Which of these 12 films that contain cadmium reaches an ionisation energy of 5.024 eV, to within 0.050 eV? To find out, we run PBE+D3(BJ) calculations in VASP, one crystal after another. The geometries going into these calculations come from a prior relaxation with PBEsol. For reference, the candidates and their band gaps from earlier calculations are:

| candidate | crystal structure | film | band gap (eV) |
|---|---|---|---|
| Cd5TeSeS3(11-20) | R3m | 8.5 Å | 1.5 |
| Cd3Te2Se(100) | I-4m2 | 6.7 Å | 1.4 |
| Be2Cd3TeS4(100) | I-4m2 | 7.7 Å | 0.7 |
| Cd2SnO4(010) | Pbam | 10.0 Å | 0.7 |
| CdBiBrO2(010) | P2_1/m | 8.4 Å | 2.9 |
| Rb2CdCl4(100) | I4/mmm | 13.0 Å | 3.2 |
| Cd2PCl(11-20) | P3m1 | 6.5 Å | 1.2 |
| CdSe(110) | zinc blende | 6.5 Å | 1.5 |
| Zn3Cd2S5(11-20) | R3m | 7.8 Å | 2.2 |
| Mg4CdO5(010) | Immm | 8.7 Å | 2.2 |
| CdGeAs2(110) | I-42d | 8.4 Å | 0.6 |
| CdPbS2(10-10) | R-3m | 5.8 Å | 1.1 |

For films that contain cadmium, earlier calculations suggest that band gap and ionisation energy tend to rise together. The choice of the next candidate follows this trend.

The first candidate is Be2Cd3TeS4(100), and its ionisation energy comes out at 4.384 eV.

We need to go up, so we try Cd5TeSeS3(11-20), whose band gap of 1.5 eV is larger. The calculation gives 5.623 eV.

The last two results, joined by a straight line, point to a band gap near 1.1 eV. Running CdPbS2(10-10), whose band gap of 1.1 eV is the nearest among those left, gives 5.017 eV.

This is the crystal we were looking for, and the search ends here.